Consider 11 films that contain zinc. Using SevenNet-0+D3(BJ) in SevenNet 0.13.0, we calculate the surface energy candidate by candidate until one reaches 0.41 J/m² within 0.03 J/m². The mean nearest-neighbour distance of every candidate is already known from earlier calculations, and the values are collected in the following table.

```
candidate	crystal structure	film	mean nearest-neighbour distance (Å)
Zn6Te5Se(100)	C2	12.7 Å	2.55
Mg2ZnCdS4(11-20)	P3m1	8.1 Å	2.38
ZnHg2Te2Se(100)	I-4m2	9.0 Å	2.62
ZnO(110)	zinc blende	8.1 Å	1.94
Zn5Te2Se2S(11-20)	R3m	6.1 Å	2.43
MgZnO2(11-20)	P3m1	6.5 Å	1.92
CdZnS2(11-20)	P3m1	3.9 Å	2.33
Ba3ZnN2O(110)	P4/mmm	5.7 Å	2.24
MgZn2O3(100)	Cmc2_1	14.6 Å	1.96
Sr2ZnBiP(010)	P2_1/m	6.7 Å	2.65
InGaZnO4(11-20)	R3m	6.7 Å	1.95
```

Earlier results for films that contain zinc show that mean nearest-neighbour distance and surface energy mostly move in opposite directions, so that a larger mean nearest-neighbour distance tends to go with a smaller value of surface energy. We use this to guide the choice among the candidates.

First we calculate MgZn2O3(100) and obtain a surface energy of 1.24 J/m². We are above the target and therefore move to a larger mean nearest-neighbour distance. For Zn6Te5Se(100), at 2.55 Å, we find 0.42 J/m². This is the crystal we were looking for, and it took two runs to find it.